**NbPb2BiO6 (P4/mmm): setting the density by pressure**

Goal of this search: a density of 9.00 g/cm³ for NbPb2BiO6 (P4/mmm), with a tolerance of 0.02 g/cm³. The setting varied is pressure. Calculations use r2SCAN in VASP. Only a limited set of settings is available. It consists of 0, 2, 4 and 6 GPa.

At 0 GPa, the first run gives 8.86 g/cm³. Our value is too low. Because pressure raises the density, the search moves toward 4 GPa. That run gives 9.13 g/cm³. Draw a straight line through the last two results. It hits the target at about 2.1 GPa. We run the nearest setting, 2 GPa, and get 9.00 g/cm³. It meets the tolerance. In total the search took three runs.